Candidates: 9 crystals of space group P6/mmm. Target: a volume per atom of 25.56 Å³, within 0.80 Å³. Method PBE, code VASP, one candidate per run.

Known values of mean atomic mass for the candidates:

```
candidate  mean atomic mass (u)
Sn2Te                     121.7
Ir4Mo                     173.0
CdCo2                      76.8
TiTa4                     154.3
HfH3                       45.4
CsAg2                     116.2
Cu4W                       87.6
CrB5                       17.7
Cu4O                       54.0
```

Trend from earlier results, limited to crystals of space group P6/mmm: higher mean atomic mass, mostly larger volume per atom. Candidates are picked accordingly.

1. For CrB5, the first candidate, the volume per atom comes out as 6.75 Å³.
2. This is too low, so the next candidate has a higher mean atomic mass: CsAg2, with 116.2 u. It gives 37.09 Å³.
3. A straight line through the last two results puts the target at a mean atomic mass of about 78.8 u. Of the remaining candidates, CdCo2 comes nearest, with 76.8 u. It gives 14.00 Å³.
4. The straight line through the last two results reaches the target at a mean atomic mass of about 96.5 u, and Cu4W (87.6 u) is closest among those left. It gives 20.98 Å³.

After four runs, no match was found. The results so far and the rule that guided the search place the wanted mean atomic mass between 87.6 u and 116.2 u, and no untried candidate falls in that range. The closest result was that of Cu4W, at 20.98 Å³.